Which of 9 crystals that contain magnesium has an entropy at 298 K of 36.1 J/(K·mol of atoms), within 1.0 J/(K·mol of atoms)? We compute the entropy at 298 K one candidate at a time with PBEsol in Quantum ESPRESSO.

Below are the mean nearest-neighbour distances of the candidates, as found in earlier calculations.

```
candidate         structure  mean nearest-neighbour distance (Å)
MgNi2Sn             Heusler                                2.637
Mg2FeH6               Fm-3m                                1.704
MgZnO2                   Cm                                1.967
MgTe               wurtzite                                2.787
KMgH3      cubic perovskite                                2.149
MgTe              rock salt                                2.953
MgSe            zinc blende                                2.571
MgGeN2                I-42d                                1.926
Mg3ZnTe4              P-43m                                2.701
```

Earlier results for crystals that contain magnesium show that those with a larger mean nearest-neighbour distance mostly have a higher entropy at 298 K, which guides the choice.

We start with MgSe, which gives 33.2 J/(K·mol of atoms). Below the target, hence MgNi2Sn next, whose mean nearest-neighbour distance of 2.637 Å is larger. Result: 33.5 J/(K·mol of atoms). Since the value is too low, we pick Mg3ZnTe4 with its larger mean nearest-neighbour distance (2.701 Å) and obtain 39.4 J/(K·mol of atoms). After three runs, the search stops without a find. Going by the results and the search rule, the mean nearest-neighbour distance should be between 2.637 Å and 2.701 Å, and none of the remaining candidates has a value in that range. The closest was MgNi2Sn, with 33.5 J/(K·mol of atoms).